A target formation energy among crystals that contain titanium

Among 13 crystals that contain titanium, we look for one with a formation energy of −1.17 eV/atom, within 0.08 eV/atom. Each candidate is calculated in turn, using LDA in SIESTA 5.4.2. For reference, the table below lists the mean nearest-neighbour distance of every candidate, taken from earlier calculations.

| candidate | mean nearest-neighbour distance (Å) |
|---|---|
| Ti2Sn (P6_3/mmc) | 2.716 |
| TiMoS4 (P2/m) | 2.388 |
| Zr2TiWSi4 (Pm) | 2.505 |
| TiTaSi2 (P-6m2) | 2.632 |
| Ti3Sn (P6_3/mmc) | 2.853 |
| Hf2Ti2VN5 (R3m) | 2.128 |
| TiSe2 (CdI2 type) | 2.533 |
| Ti2CuAg (P4mm) | 2.628 |
| Ti2V2CN (I-4m2) | 1.971 |
| TiFe2O4 (spinel) | 1.896 |
| HfTiO4 (I4_1md) | 1.949 |
| TiNb2Si6 (C222) | 2.546 |
| TiRh7 (Fm-3m) | 2.665 |

We choose with a rule drawn from earlier results for crystals that contain titanium: a larger mean nearest-neighbour distance mostly means a higher formation energy.

We calculate Zr2TiWSi4 first and obtain −0.70 eV/atom. The result lies above the target. We therefore move to TiMoS4, with a smaller mean nearest-neighbour distance of 2.388 Å, and obtain −1.20 eV/atom. This result is within the tolerance of the target value, so the search stops, having needed two runs.